The question for this entry: which of 12 crystals that contain tin has a band gap of 0.56 eV, within 0.10 eV? We calculate the band gap with PBEsol in Elk 10.4.9, one candidate at a time. Keep in mind that the geometries were taken from an r2SCAN relaxation done beforehand.

The candidates and their known mean atomic mass are listed in the table below.

```
candidate	mean atomic mass (u)
SrSnO3 (cubic perovskite)	50.9
Cd2SiSnP4 (I-4)	61.9
ZnRu2Sn (P4/mmm)	96.6
SnO2 (Pbcn)	50.2
KSnP (P6_3/mmc)	62.9
GeSn (zinc blende)	95.7
Ba2TiSnO6 (Fm-3m)	53.7
SnO2 (Fd-3m)	50.2
GeSnO4 (Cmmm)	42.6
Ti3SnC (Pm-3m)	54.9
ZnSnP2 (P-4m2)	61.5
BaSrTiSnO6 (F-43m)	48.8
```

To pick candidates we lean on earlier results for crystals that contain tin: those with a higher mean atomic mass mostly have a smaller band gap.

1. The first candidate is KSnP. Its band gap comes out as 0.00 eV.
2. Since we fell short, we look for a lower mean atomic mass. Ba2TiSnO6, at 53.7 u, gives 2.89 eV.
3. The linear estimate says a mean atomic mass of about 61.1 u. We pick ZnSnP2, whose mean atomic mass of 61.5 u is the closest available, and obtain 0.49 eV.

This is within the tolerance, so the search ends with this crystal after three runs.